## Finding a crystal with a given band gap among crystals that contain bismuth

We have 11 crystals that contain bismuth. We want one with a band gap of 3.68 eV, give or take 0.10 eV. Each candidate is calculated separately with DD-r2SCANH in VASP 6.6.1. Before these calculations, the structures were relaxed. The method used for that step was r2SCAN. Here are the candidates with their mean atomic mass. These values are known in advance.

```
candidate	mean atomic mass (u)
LaYSc3BiO9 (Cm)	48
Ca4BiAsO (Cmcm)	66
LaSc3Bi2O9 (Cm)	56
Ca4Bi2O (I4/mmm)	85
SrBiAsO6 (P312)	52
Bi2TeO6 (Cmce)	71
LaBiO3 (P-3m1)	79
YBiO3 (P-3m1)	69
Bi4TeSO4 (Cmmm)	106
LaAl2BiO6 (P4/mmm)	50
NaBeBi (P6_3/mmc)	80
```

Earlier results for crystals that contain bismuth show a trend. Those with a higher mean atomic mass mostly have a smaller band gap. We use this to guide our choice.

The search starts at Ca4Bi2O. There the band gap is 1.59 eV.

This result is too low. So we pick a crystal with a lower mean atomic mass. We choose LaSc3Bi2O9, whose mean atomic mass is 56 u. It gives 3.69 eV.

Here we have found the crystal we were looking for. No more candidates need checking.